## Candidate search by density across crystals that contain titanium

This memo reports a search among 8 crystals that contain titanium for one with a density of 10.3 g/cm³, to within 0.2 g/cm³. Candidates are calculated one after another with PBEsol using VASP 6.6.1.

Known values of mean atomic mass for all candidates are given in the following table.

```json
[
  {"candidate": "Ti2Ta4NbVB8 (C2/m)", "mean atomic mass (u)": 66},
  {"candidate": "Hf3Ti2Ge3 (P6_3/mcm)", "mean atomic mass (u)": 106},
  {"candidate": "TiNbSe4 (Pmn2_1)", "mean atomic mass (u)": 76},
  {"candidate": "ZrTi2Pb3O9 (Cm)", "mean atomic mass (u)": 64},
  {"candidate": "HfTiS4 (Pc)", "mean atomic mass (u)": 59},
  {"candidate": "TiAlRhRu (P4mm)", "mean atomic mass (u)": 70},
  {"candidate": "TiSiN2 (R-3m)", "mean atomic mass (u)": 26},
  {"candidate": "HfTiO2 (P321)", "mean atomic mass (u)": 65}
]
```

As earlier results for crystals that contain titanium show, a higher mean atomic mass usually means a higher density. Candidates are chosen with this in mind.

1. First up is HfTiO2, at 9.6 g/cm³.
2. The value is below target. A higher mean atomic mass should help, so TiAlRhRu (mean atomic mass 70 u) was run next and gives 8.4 g/cm³.
3. TiAlRhRu goes against the rule of thumb, showing that mean atomic mass does not fully determine the result. Further candidates follow. Since the result falls short, TiNbSe4 is chosen for its higher mean atomic mass of 76 u. Result: 6.0 g/cm³.
4. Contrary to the trend, TiNbSe4 moves the result away from the target. The search proceeds with mean atomic mass as a rough guide only. With the result too low, the search moves to Hf3Ti2Ge3, whose mean atomic mass is 106 u, a higher value. It yields 10.3 g/cm³.

That matches the target of 10.3 g/cm³, and the search ends after four runs.